Using r2SCAN+rVV10 in VASP, we calculate the formation energy of 14 crystals that contain lithium one at a time until one lies within 0.080 eV/atom of -2.639 eV/atom. The following table gives the known mean atomic mass for each candidate.

```
candidate              mean atomic mass (u)
LiGaO2 (P4mm)                            27
Li2VSbO6 (R-3)                           28
LiCdAs (half-Heusler)                    65
LiYSe2 (R-3m)                            63
LiNbO3 (P4mm)                            30
LiMgBO3 (C2/c)                           15
LiAlBr4 (P-4m2)                          59
LiInSe2 (R-3m)                           70
LiLuRhSb (F-43m)                        102
LiNbSe3 (P4mm)                           67
LiPt2Sn (Heusler)                       129
Li2ZnSnS4 (Pc)                           41
LiInO2 (R-3m)                            38
LiAlI4 (P-4m2)                           90
```

Earlier results for crystals that contain lithium suggest a rule. Those with a higher mean atomic mass mostly show a higher formation energy, and this steers the choice. Starting with LiLuRhSb, we get -0.905 eV/atom. This is too high, so the next candidate has a lower mean atomic mass: LiGaO2, with 27 u. It gives -1.748 eV/atom. The value is too high. LiMgBO3, with a lower mean atomic mass of 15 u, comes next and gives -2.697 eV/atom. This crystal is the one that was looked for, and the search ends.